To find the pressure that gives Al2Fe4Co (R-3m) a lattice parameter c of 17.04 Å within 0.01 Å, I ran LDA calculations in Quantum ESPRESSO. Settings other than 0, 2, 4 and 6 GPa cannot be run.

The first run, at 0 GPa, gives 17.09 Å.

The value so far is too high. Since pressure usually shortens the lattice parameters, the next run was 4 GPa, which gave 16.98 Å.

Drawing a straight line through the last two results puts the target near 1.8 GPa. I ran the nearest setting, 2 GPa, and got 17.04 Å.

That is close enough to 17.04 Å, so no further runs are needed.